Using PBE+D3(BJ) in VASP, we calculate the ionisation energy of 13 films that contain germanium one by one until a value of 8.12 eV, within 0.10 eV, turns up. The geometries were taken from an earlier relaxation with PBE. The table below lists the band gap for each candidate, taken from earlier calculations.

| candidate | crystal structure | film | band gap (eV) |
|---|---|---|---|
| Ge2SnPb(11-20) | P3m1 | 4.5 Å | 0.375 |
| GeO2(0001) | P3_221 | 5.8 Å | 2.025 |
| Ge2N2O(010) | Cmc2_1 | 5.8 Å | 1.417 |
| Ge5Sn5H4(110) | – | 11 Å, H-capped, H at the surface | 0.329 |
| ZnGeP2(110) | I-42d | 5.8 Å | 0.328 |
| Si2Ge2SnC(010) | Cm | 7.4 Å | 0.301 |
| GeSnO4(001) | P2/c | 10.1 Å | 0.733 |
| SiGeO4(100) | P-42_1m | 8.7 Å | 2.897 |
| Si3GeC2(100) | Imm2 | 9.7 Å | 0.548 |
| Si2GeSn3(010) | Imm2 | 8.6 Å, H-capped | 0.181 |
| SiGe2C(11-20) | P3m1 | 7.2 Å | 0.208 |
| Ge3N4(0001) | P6_3/m | 6.2 Å | 1.075 |
| SnGeSiC(11-20) | P3m1 | 3.8 Å | 0.745 |

We choose candidates with one rule in mind: in earlier results for films that contain germanium, those with a larger band gap mostly had a higher ionisation energy.

The first candidate is Ge2N2O(010), with an ionisation energy of 6.40 eV.

The result is below the target, which points to a crystal with a larger band gap. For GeO2(0001), with a band gap of 2.025 eV, the value obtained is 8.18 eV.

That matches the target within the tolerance. This crystal is the one we were looking for.